### Density of VMoSe2S2 (P-6m2) as a function of biaxial strain in the (0001) plane

This section determines the biaxial strain in the (0001) plane at which VMoSe2S2 (P-6m2) has a density of 5.688 g/cm³, within 0.010 g/cm³, using PBE+D3(BJ) in VASP. Runs are restricted to -1.5, -0.75, 0, +0.75 and +1.5 %, and no intermediate settings can be computed.

A first run at +0.75 % results in 5.625 g/cm³. So far the value is too low. Since stretching a crystal usually lowers its density, the next setting lies on the side that corrects this, and -0.75 % gives 5.756 g/cm³.

According to a straight line through the last two runs, about +0.03 % should meet the target. The run at 0 %, the closest setting, gives 5.692 g/cm³. Since the result falls within the tolerance of the target, the search ends.